The question was which of 11 crystals that contain germanium had a minimum direct gap of 1.02 eV, within 0.20 eV. We calculated the minimum direct gap one candidate at a time, with PBEsol in SIESTA.

The mean atomic mass of every candidate was already known and was listed as follows.

```
candidate           mean atomic mass (u)
Li4Hg2SiGeO8 (Pm)                   41.1
ZrGe2N4 (R3m)                       41.8
Si6GeSn (R3m)                       45.0
HfGeO4 (I4_1/a)                     52.5
Ge2SnO6 (C2)                        40.0
Li2CdGeTe4 (I-42m)                  88.7
Si3GeO8 (R3m)                       23.7
SiGe (Imm2)                         50.4
Sc2Ge2Te4Se (Cm)                    91.6
BaGaGeH (P3m1)                      70.2
Cs2GeCl6 (Fm-3m)                    61.2
```

Among crystals that contain germanium, earlier results showed a higher mean atomic mass mostly going with a smaller minimum direct gap, and that guided which candidate we picked.

The search began with Si6GeSn, at 0.20 eV. The value was too low. Next came Ge2SnO6, a crystal with a lower mean atomic mass (40.0 u), and it gave 2.65 eV. The linear estimate from the last two results gave a mean atomic mass of about 43.3 u for the target. Nearest among the rest was ZrGe2N4, at 41.8 u, with a result of 0.90 eV. So this crystal was the one, and the search ended.